Finding the pressure at which MnRuAs (P-62m) reaches a target lattice parameter c

For MnRuAs (P-62m), I determine with PBEsol calculations in VASP 6.6.1 the pressure at which the lattice parameter c comes to 3.526 Å within 0.002 Å. I could only run calculations at 0, 1.5, 3, 4.5 and 6 GPa, so the answer is restricted to these settings.

I start at 0 GPa and obtain 3.570 Å. At this point my result was too high. It is known that pressure usually shortens the lattice parameters, so the next setting I chose was 3 GPa, and it yielded 3.547 Å. A straight line through the last two runs reaches the target at about 5.7 GPa. The nearest available setting is 6 GPa, which gives 3.525 Å. This is close enough to 3.526 Å to meet the tolerance, and I stopped there.